The question is which of 11 crystals of space group P-4 reaches a band gap of 3.734 eV, within 0.100 eV. Each candidate is calculated in turn, with PBE in VASP.

The mean atomic mass is already known for each candidate:

```
candidate     mean atomic mass (u)
Pd8PI                          101
Na6AsPSe8                       55
Na6SbPS8                        34
AlGa3As4N8                      40
Pt8PI                          172
Pd8SbI                         110
InTlCu2Se2S2                    84
NaLiI6O16                       44
Sc4AlGa3N8                      33
Si3SnO8                         28
Al3Ga3In2N8                     39
```

Earlier data on crystals of space group P-4: mean atomic mass and band gap mostly move in opposite directions. So a higher mean atomic mass points to a smaller band gap. This guides the selection. Sc4AlGa3N8 is calculated first. The band gap is 2.539 eV. Below the target. Next candidate: Si3SnO8, with a lower mean atomic mass of 28 u. Result: 3.769 eV. This is the crystal we were looking for. No further candidate is needed.